# Exercise: finding a target mean nearest-neighbour distance among crystals of three elements

The task is to find, among 16 crystals of three elements, one with a mean nearest-neighbour distance of 2.129 Å within 0.030 Å. Candidates are calculated one after another using SevenNet-l3i5+D3(BJ) in SevenNet 0.13.0. The mean atomic mass needs no calculation, as it is known for all candidates. It is shown in the table below.

| candidate | structure | mean atomic mass (u) |
|---|---|---|
| WSeS | P3m1 | 98.29 |
| ZrHfS4 | C2/m | 66.33 |
| Rb2PdF6 | Fm-3m | 43.48 |
| Bi2TeSe2 | R-3m | 140.70 |
| Y2Ti2O7 | Fd-3m | 35.05 |
| HfTiO4 | Cmmm | 48.39 |
| TiSnO4 | Cmmm | 38.43 |
| CsCdCl3 | cubic perovskite | 70.33 |
| GePbBr6 | P312 | 94.91 |
| Ti2GeO6 | C222 | 29.37 |
| Sc2InN3 | I4/mmm | 41.13 |
| MgZnO2 | C2/c | 30.42 |
| ZrHf3S8 | P2/m | 73.60 |
| YScF6 | P-3m1 | 30.98 |
| GeSn3O8 | P2/m | 46.40 |
| Zn7Se2S5 | I-4m2 | 55.42 |

Among crystals of three elements, a higher mean atomic mass has mostly gone with a larger mean nearest-neighbour distance in earlier results. This helps us decide which candidate to try. We start with CsCdCl3. Its mean nearest-neighbour distance is calculated to be 2.853 Å. The result is above the target, so we move to a crystal with a lower mean atomic mass. We choose Ti2GeO6 (29.37 u), which gives 1.778 Å. The last two results, joined by a straight line, point to a mean atomic mass near 42.74 u. We therefore try Rb2PdF6 (43.48 u), the nearest remaining candidate, and obtain 2.196 Å. From a straight line through the two most recent results, we need a mean atomic mass of about 41.22 u. Sc2InN3, with 41.13 u, is the closest of the remaining candidates and gives 2.220 Å. Contrary to the rule of thumb, Sc2InN3 takes us further from the target. Clearly the mean atomic mass does not decide everything, but we carry on. To bring the value down, we pick a crystal with a lower mean atomic mass: YScF6, at 30.98 u. This gives 2.169 Å. Too high. A lower mean atomic mass should help, so MgZnO2 is next, with a mean atomic mass of 30.42 u. It gives 2.115 Å. That is within the tolerance, so the search ends here after six runs.